So for In6As5P (Cm), we're looking for the biaxial strain in the (100) plane where the density comes out at 5.71 g/cm³, within 0.01 g/cm³. The runs are PBEsol, done in the unnamed code. We can't pick any setting we like. We can run at -4.5, -3, -1.5 and 0 %, and only there.

The first run is at −3 %, and it gives 5.62 g/cm³. The last value was too low. We know stretching a crystal usually lowers its density. That tells us the side to search. −4.5 % is next, and it gives 5.71 g/cm³. That is close enough to 5.71 g/cm³. The search is done after two runs.